## Finding a crystal with a chosen band gap among crystals that contain aluminium

We want a crystal with a band gap of 1.499 eV, give or take 0.200 eV, from a set of 14 crystals that contain aluminium. Each candidate gets its own G0W0@r2SCAN calculation in VASP 6.6.1. Relaxation of the structures was done separately, with PBEsol.

The mean atomic mass of each candidate is known in advance and listed here.

| candidate | structure | mean atomic mass (u) |
|---|---|---|
| Al2BAs3 | Imm2 | 48.3 |
| AlAgS2 | I-42d | 49.7 |
| Al3Ga3Sb2As3P | Cm | 65.8 |
| AlGaAsP | Pmm2 | 50.7 |
| Na2AlH4ClO4 | P4/nmm | 14.7 |
| AlAgO2 | I-42d | 41.7 |
| Al3Ga3SbAs3P2 | Cm | 58.2 |
| AlGaSbAs | R3m | 73.3 |
| AlGa2Ag3O6 | C2/m | 48.8 |
| NbAlO4 | P2_12_12 | 30.6 |
| AlGaAsP | R3m | 50.7 |
| AlGa2Cu3O6 | C2/m | 37.8 |
| Li3AlGa2O6 | P-31m | 23.6 |
| LaAl2BiO6 | P-3m1 | 49.8 |

We can use a trend seen before in crystals that contain aluminium: a higher mean atomic mass mostly comes with a smaller band gap. It points to the next candidate.

First up is AlAgO2, with a band gap of 2.438 eV. Since the result is too high, we turn to AlGa2Ag3O6, which has a higher mean atomic mass (48.8 u). It gives 2.385 eV. That is too high, so next is a crystal with a higher mean atomic mass. This is Al3Ga3SbAs3P2, at 58.2 u, and it gives 1.818 eV. Drawing a straight line through the last two results, the target should lie near a mean atomic mass of 63.5 u. The closest remaining candidate is Al3Ga3Sb2As3P (65.8 u), which gave 1.544 eV. Found it after four runs. The search ends.